The target was a transverse strain of 0.3 % for FeNi (P4/mmm), within 0.1 %, reached by varying the strain along [001] under uniaxial stress. The calculations used PBE in VASP. Runs were possible only at -1.5, -0.75, +0.75 and +1.5 %.

The search started at -1.5 %, which gave 0.5 %. It is known that a crystal that is stretched in one direction usually shrinks across it. Because the current value was too high, +0.75 % was chosen next. It gave -0.2 %. A straight line through the last two runs reached the target at about -0.86 %. The nearest available setting, -0.75 %, gave 0.2 %. This was within the tolerance, and the search for 0.3 % ended after three runs.